The mean nearest-neighbour distance of Ba2SrTi3O9 (Cmmm) is to be brought to 2.142 Å, with a tolerance of 0.003 Å, by varying the pressure. All values are obtained from CHGNet 0.3.0 calculations in the chgnet package. Only a limited set of settings is available for the calculations, namely 0, 4, 8, 12 and 16 GPa.

At 0 GPa, the calculation yields 2.159 Å.
The next setting is fixed by the observation that pressure usually brings the atoms closer together. As the present value is too high, the run is made at 4 GPa. It gives 2.143 Å.
The result agrees with the target within the tolerance, so the search is stopped after two runs.